Searching among crystals of 5 elements for a given band gap

The task is to find, among 10 crystals of 5 elements, a crystal with a band gap of 2.243 eV, to within 0.100 eV. Each candidate is calculated separately with r2SCAN in VASP 6.6.1. These results rest on structures relaxed with PBEsol, which is another method than the one used here.

Each candidate comes with a known mean atomic mass, as listed here.

| candidate | mean atomic mass (u) |
|---|---|
| ScAlGa4In2O12 (P1) | 38.62 |
| Ta4Nb4SiCN4 (C222) | 85.11 |
| Mg2ZnCdS3O (Pm) | 42.32 |
| AgAu3Hg4Te4I4 (Pm) | 157.45 |
| NaLiAl2Si4O12 (C2) | 19.41 |
| Al8CoPtRh4Ru2 (I4mm) | 67.73 |
| Y2ScAlGa4N8 (C2/m) | 40.04 |
| Mg5ZnHg4Te6S4 (Pm) | 94.16 |
| SrTiSnPbO6 (P4mm) | 55.74 |
| KLiTaNbSe6 (R3) | 79.37 |

For crystals of 5 elements, earlier results suggest a pattern. Where the mean atomic mass is higher, the band gap is mostly smaller. We let this guide the search.

We start the search with AgAu3Hg4Te4I4 and obtain 0.688 eV. The result falls short of the target. So we look for a lower mean atomic mass and take Mg5ZnHg4Te6S4, with 94.16 u. Its result is 0.000 eV. The rule of thumb fails for Mg5ZnHg4Te6S4. Its result lies further from the target, so the mean atomic mass does not tell the whole story. We go on. We are below the target, so the next crystal should have a lower mean atomic mass. SrTiSnPbO6 fits, with 55.74 u, and gives 2.180 eV. That is close enough to 2.243 eV, and the search ends with this crystal.